## Finding the strain along [001] under uniaxial stress that gives SrSnO3 (cubic perovskite) a chosen band gap

Suppose we want the band gap of SrSnO3 (cubic perovskite) to be 2.69 eV, within 0.02 eV. At which strain along [001] under uniaxial stress does this happen? We find out through calculations with HSE06@PBE, run in GPAW 26.7.0. The geometry of each crystal was taken from a previous relaxation, which used PBE as its method. Only -2, -1, 0, +1 and +2 % are available as settings for the runs, and any answer must be chosen from among them.

The first run is made at +2 % and gives a value of 2.53 eV. Since the first run sat at the edge of the available settings and its value was too low, all remaining candidates lie on one side. Of these, +1 % comes next, and it gives 2.61 eV. A straight line through the last two runs reaches the target at about 0.0 %. The nearest setting available is 0 %, and it gives 2.69 eV. That result is close enough to the target, 2.69 eV, and the search ends after three runs.